### Tuning the band gap of Y2Tl2S3O (Pm) through the biaxial strain in the (001) plane

The question is at what biaxial strain in the (001) plane the band gap of Y2Tl2S3O (Pm) equals 1.63 eV, give or take 0.01 eV. Each run is an r2SCAN+rVV10 calculation in VASP 6.6.1. The crystal structures were relaxed beforehand with PBEsol. The choice is limited to -2, -1, 0, +1 and +2 %. Settings in between can't be run.

A first run at +1 % comes out at 1.60 eV. That is too low. One run alone does not tell which way to go, so the next is at +2 %. It gives 1.63 eV. That matches 1.63 eV within the tolerance, so no more runs are needed.